The task is to find the pressure at which Ga3As2P (P3m1) has a volume per atom of 22.172 Å³, to within 0.090 Å³, using calculations with PET-OMat-S in UPET. The set of possible settings is fixed: runs can be made at 0, 2, 4 and 6 GPa, but not at any other value.

A first run at 4 GPa gives a value of 21.577 Å³.
Our current result is too low, and we know that pressure lowers the volume per atom. This tells us which side of the range to search, and the next run, with 0 GPa, gives 22.802 Å³.
Fitting a straight line through the last two runs, we expect the target at about 2.1 GPa, so the next run is at 2 GPa, the nearest possible setting. It gives 22.149 Å³.
That is close enough to the target of 22.172 Å³, and the search stops after three runs.

The following table gathers the runs just described, keeping the order in which they were done.

| pressure (GPa) | volume per atom (Å³) |
|---|---|
| 4 | 21.577 |
| 0 | 22.802 |
| 2 | 22.149 |